This search varies the share of Se replaced by S for Ga2Se5 (C2/m). The target is a band gap of 0.865 eV, give or take 0.001 eV. The calculations use rVV10 in the unnamed plane-wave code. Runs are possible only at 0, 40, 60, 80 and 100 %.

At 60 %, the first run yields 0.916 eV. Too high so far. To find the direction, we try 40 %. The result is 0.867 eV. The last change was in the right direction. It was too small, so 0 % comes next. It yields 0.865 eV. This falls within the tolerance of the target value, 0.865 eV. The search ends after three runs.